Which of 11 crystals of space group R3m has a minimum direct gap of 1.54 eV, within 0.07 eV? We answer this by calculating the minimum direct gap with PBE+D3 in CP2K 2026.2, one candidate after the other. Before these calculations, the structures had been relaxed with PBEsol.

The following table gives the known mean atomic mass of each candidate.

| candidate | mean atomic mass (u) |
|---|---|
| Na2Li2SeO | 26 |
| Al5SbAs3P | 51 |
| Zn2SeS | 60 |
| ZnHgSeS | 94 |
| Si3SnO8 | 28 |
| AlGa4N5 | 38 |
| Mg2Zn2CdSe5 | 69 |
| Si6SnC7 | 27 |
| Mg2Zn2CdO5 | 37 |
| Al4InP5 | 38 |
| Mg2Zn2CdS5 | 45 |

In earlier results for crystals of space group R3m, the minimum direct gap has mostly been smaller where the mean atomic mass is higher, so the mean atomic mass serves as a guide for picking candidates. First up is Si3SnO8, with a result of 3.18 eV. Since the value is too high, we pick Mg2Zn2CdSe5, whose mean atomic mass is higher at 69 u. The calculation gives 1.12 eV. The linear estimate from the last two results is a mean atomic mass of about 61 u. We take Zn2SeS, the nearest candidate left with 60 u, and obtain 1.51 eV. Its result is within the tolerance, so the search stops here with this crystal as the answer.